## Which biaxial strain in the (100) plane puts the density of Ta2O5 (Cmmm) where we want it

We want the biaxial strain in the (100) plane at which Ta2O5 (Cmmm) has a density of 7.695 g/cm³, give or take 0.008 g/cm³. The runs below use PET-MAD-S 1.6+D3(BJ) in UPET 0.3.1. The settings available are -0.5, 0, +0.5 and +1 %. No other values can be run.

I started at 0 %, which gives 7.639 g/cm³. At this point the result is too low. The physics helps here: stretching a crystal usually lowers its density. So -0.5 % is the sensible next step, and it returns 7.690 g/cm³. The result is within the tolerance around the target, which ends the search after two runs.